The question was which of 10 films that contain magnesium had a surface energy of 0.795 J/m², within 0.050 J/m². It was answered by SevenNet-0 calculations in SevenNet, one candidate after another. The table below lists the mean nearest-neighbour distance of the candidates, taken from earlier calculations.

| candidate | crystal structure | film | mean nearest-neighbour distance (Å) |
|---|---|---|---|
| MgGeAs2(110) | I-42d | 4.2 Å | 2.49 |
| MgMnGe(001) | P4/nmm | 19.3 Å | 2.59 |
| Mg2V2O7(110) | C2/m | 5.0 Å | 1.80 |
| MgZnSeS(11-20) | P3m1 | 6.0 Å | 2.38 |
| Mg3NiC4(010) | Immm | 10.8 Å | 1.75 |
| MgF2(001) | rutile | 10.8 Å | 1.95 |
| MgSiO3(001) | C2/m | 11.0 Å | 1.70 |
| MgZn2Te3(11-20) | P3m1 | 6.5 Å | 2.66 |
| MgO(110) | rock salt | 6.0 Å | 2.01 |
| MgSc(110) | CsCl type | 5.0 Å | 3.13 |

Among films that contain magnesium, a larger mean nearest-neighbour distance mostly went with a lower surface energy in earlier results, and the search made use of this. The first calculation, for MgZn2Te3(11-20), gave a surface energy of 0.265 J/m². Since the value was too low, MgZnSeS(11-20) was calculated next, as its mean nearest-neighbour distance of 2.38 Å was smaller. The result was 0.454 J/m². A straight line through the last two results put the target at a mean nearest-neighbour distance of about 1.87 Å. Of the crystals left, Mg2V2O7(110) came nearest (1.80 Å), and it gave 0.511 J/m². The value fell short of the target, so the search moved to a smaller mean nearest-neighbour distance, taking MgSiO3(001) (1.70 Å). It gave 1.442 J/m². A linear estimate from the last two results placed the target near a mean nearest-neighbour distance of 1.77 Å. The closest remaining candidate was Mg3NiC4(010), at 1.75 Å, which gave 0.910 J/m². The search ended without a match. Based on the results obtained and the rule that guided the search, the wanted crystal was expected to have a mean nearest-neighbour distance between 1.75 Å and 1.80 Å, but none of the untried candidates fell in that range. The closest result was that of Mg3NiC4(010), at 0.910 J/m².